**Screening crystals of space group C2/m for a given formation energy**

The task is to pick out, from 8 crystals of space group C2/m, a crystal whose formation energy is −0.375 eV/atom within 0.050 eV/atom. Candidates are run one after another with LDA in VASP.

From previous calculations, the volume per atom of each candidate is as follows.

```
candidate   volume per atom (Å³)
Sb4Te5Se                    30.0
Fe2Ni3                      10.3
CsK4                        69.7
WMo3N2                      11.7
Sc3AlIn2N6                  11.0
Ta3Nb2C5                    10.8
CaHfH6                       7.4
GaCo2CuO4                    9.7
```

Within crystals of space group C2/m, earlier results suggest that a larger volume per atom mostly means a higher formation energy. Candidates picked with that in mind.

Began with CsK4 and got 0.006 eV/atom. That is above the target. Moved to a smaller volume per atom with Sb4Te5Se, at 30.0 Å³. Result: −0.145 eV/atom. Since the last result is too high, tried WMo3N2 (a smaller volume per atom, 11.7 Å³) and got −0.541 eV/atom. Search closed without a match. Going by the results so far and the rule used to guide the search, the crystal sought should have a volume per atom between 11.7 Å³ and 30.0 Å³, but none of the untried candidates falls in that range. Closest result: WMo3N2, at −0.541 eV/atom.